For SiC (wurtzite), the question was at which pressure its shortest interatomic distance would equal 1.866 Å, within 0.004 Å. It was answered with r2SCAN calculations run in the unnamed code. The calculations could be set up only at the following settings: -2, -1, 0, 3, 7, 15, 30, 50, 75 and 100 GPa.

At 100 GPa, the first result was 1.724 Å.

At this point the result was too low. It is known that pressure usually brings the atoms closer together, so the search moved to 15 GPa. This gave 1.847 Å.

From the last two runs, a linear estimate placed the target near 1.9 GPa. The closest setting that could be used was 3 GPa, where the value was 1.875 Å.

The straight line through the two latest points met the target at about 6.9 GPa. At 7 GPa, the nearest available setting, the result was 1.865 Å.

That value was close enough to 1.866 Å, and the search stopped there, having taken four runs.